## Screening crystals that contain lead for a target minimum direct gap

Which of 9 crystals that contain lead has a minimum direct gap of 1.226 eV, within 0.200 eV? We calculate the minimum direct gap one candidate at a time with HSE06@PBE in GPAW. The structures used here were obtained from an earlier relaxation with r2SCAN+D3(BJ). For all candidates, the mean atomic mass is available beforehand:

| candidate | structure | mean atomic mass (u) |
|---|---|---|
| CdPbTe2 | R3m | 144 |
| PbI2 | P3m1 | 154 |
| PbBr4 | P-43m | 105 |
| PbI2 | P6_3mc | 154 |
| CaPbF4 | P4/nmm | 54 |
| HgPbTe2 | R3m | 166 |
| HgPbSe2 | R3m | 141 |
| BaPbF4 | P4/nmm | 70 |
| HgPbS2 | R3m | 118 |

For crystals that contain lead, a smaller minimum direct gap has mostly been found together with a higher mean atomic mass, and the selection relies on this. For CaPbF4, the first candidate, the minimum direct gap comes out as 5.283 eV. Since the value lies above the target, we choose PbI2 (P3m1), a crystal with a higher mean atomic mass (154 u). It returns 2.884 eV. The value is too high. Next comes HgPbTe2, with a higher mean atomic mass of 166 u, giving 1.198 eV. This crystal meets the target of 1.226 eV within the tolerance, so the search stops here.